### Pressure and the lattice parameter a of TiSnPb2O6 (Pmm2)

The aim of this series of runs is to find the pressure at which the lattice parameter a of TiSnPb2O6 (Pmm2) reaches 3.945 Å, within 0.003 Å. Each run is a PBEsol calculation in Quantum ESPRESSO 7.5. Because runs are possible only at 0, 2, 4, 6 and 8 GPa, any setting outside this list lies beyond what the data set can address.

The search begins at 0 GPa, where the result is 3.995 Å.

The value so far was too high, and since pressure usually shortens the lattice parameters, the search moved to 4 GPa, which gave 3.970 Å.

Drawing a straight line through the two most recent results puts the target at about 8.0 GPa. The closest setting that can be used is 8 GPa, which gives 3.944 Å.

With this the search was complete, since the result is within the tolerance.